The target is a minimum direct gap of 1.45 eV, with a tolerance of 0.20 eV. There are 12 crystals that contain silicon to choose from. Each minimum direct gap comes from a revTPSS calculation in VASP. The structures used here come from an earlier relaxation with r2SCAN. The mean atomic mass is already known for each candidate. It is listed below.

| candidate | structure | mean atomic mass (u) |
|---|---|---|
| YNbSiGeO8 | I-4m2 | 34.2 |
| CdAg2SiTe4 | I-42m | 108.3 |
| SiC | R3m | 20.0 |
| Zn2SiSnAs4 | I-4 | 72.2 |
| HfSiO4 | P2 | 45.1 |
| Si2GePbO8 | P3 | 38.7 |
| TiSiO4 | P321 | 23.3 |
| Si2GePbO8 | P3m1 | 38.7 |
| ZrSiO4 | P2 | 30.6 |
| Si3SnO8 | Immm | 27.6 |
| Si3Sn3N8 | Pm | 39.5 |
| Li2SiO3 | Cmc2_1 | 15.0 |

The choice of candidate relies on earlier results for crystals that contain silicon. In those results, the minimum direct gap is mostly smaller where the mean atomic mass is higher.

First, SiC is calculated. It gives 2.79 eV.

The value exceeds the target. The search moves to a higher mean atomic mass. Si3Sn3N8 has 39.5 u and gives 1.56 eV.

This crystal reaches 1.45 eV within the tolerance. The search stops here.